Using GPAW with PBEsol, runs at several settings were made to find the biaxial strain in the (11-20) plane at which the density of TiSn3S8 (R-3m) is 4.008 g/cm³, within 0.010 g/cm³. Only the settings -2, -1, 0, +1 and +2 % were available for the runs.

I started with a run at 0 %, which gives 4.123 g/cm³.

It is known that stretching a crystal usually lowers its density. As the current value was too high, this pointed towards +1 %, and that run returned 4.063 g/cm³.

From a linear estimate based on the last two runs, the target should be reached at about +1.9 %. Running at the nearest available setting, +2 %, gives 4.003 g/cm³.

Finally, +2 % gives 4.003 g/cm³, meeting the target of 4.008 g/cm³ after three runs.